## Search over thickness of a film with (10-10) faces for a target band gap of AlN (wurtzite)

At which thickness of a film with (10-10) faces does the band gap of AlN (wurtzite) reach 2.644 eV, within 0.008 eV? Calculations with PBEsol+D3(BJ) in VASP answer this. The structures were relaxed with PBEsol before these calculations. Results can be obtained at 5.4, 8.1, 10.8 and 13.5 Å only.

The search starts at 8.1 Å. The result is 2.541 eV. This is too low. One run does not show which way to go, so a second run follows at 5.4 Å. It gives 2.539 eV. The direction was wrong, so the next run is at 13.5 Å, on the other side. It gives 2.699 eV. The target lies between the results at 8.1 Å and 13.5 Å. So the next run is at 10.8 Å, between them. It gives 2.644 eV. The result is close enough to the target. No further runs are needed.